### Which biaxial strain in the (001) plane puts the volume per atom of Co2SiO4 (spinel) where I want it

Goal: a volume per atom of 9.919 Å³ for Co2SiO4 (spinel), within 0.010 Å³, by tuning the biaxial strain in the (001) plane. Calculations: PET-OMat-S in UPET. For this, I am restricted to runs at -0.5, 0, +0.5 and +1 %.

Starting at +1 %, I get 9.940 Å³. So far the result is too high. I know that stretching a crystal usually gives it more volume, so the next setting to try was +0.5 %. It gave 9.886 Å³. End of search, no setting found. The results for the neighbouring settings +0.5 % and +1 % bracket 9.919 Å³, yet both miss the tolerance. Best is +1 %, giving 9.940 Å³. By linear interpolation the target would sit near +0.81 %.